**Locating the pressure at which NbRuO4 (Cmmm) reached the desired mean nearest-neighbour distance**

For NbRuO4 (Cmmm), the aim was to find the pressure at which the mean nearest-neighbour distance came to 2.006 Å, to within 0.003 Å. This was done by calculations with PET-OMat-S, using UPET. No settings other than 0, 5, 10 and 15 GPa could be used for the runs.

Starting at 0 GPa, the calculation gave 2.023 Å. The value obtained so far was too high. Since pressure usually brings the atoms closer together, the next run used 10 GPa, which gave 1.988 Å. A straight line through the last two runs reached the target at about 4.9 GPa. The nearest available setting was 5 GPa, which gave 2.004 Å. This met the target: at 5 GPa, the value was 2.004 Å, after three runs in all.